Target: a mean nearest-neighbour distance of 2.767 Å for MgO (rock salt), within 0.030 Å. Setting: share of O replaced by Se. Method: LAK in VASP. Calculations are available only at 0, 25, 75 and 100 %.

Run one uses 75 % and gives 2.636 Å. Too low so far. With one run, the way is unclear. We test 25 %, which gives 2.327 Å. The last two runs suggest, by a straight line, about 96 %. The closest setting we can use is 100 %. It yields 2.748 Å. The result lies within the tolerance. The search ends after three runs.

The following table gives every run in sequence.

| share replaced (%) | mean nearest-neighbour distance (Å) |
|---|---|
| 75 | 2.636 |
| 25 | 2.327 |
| 100 | 2.748 |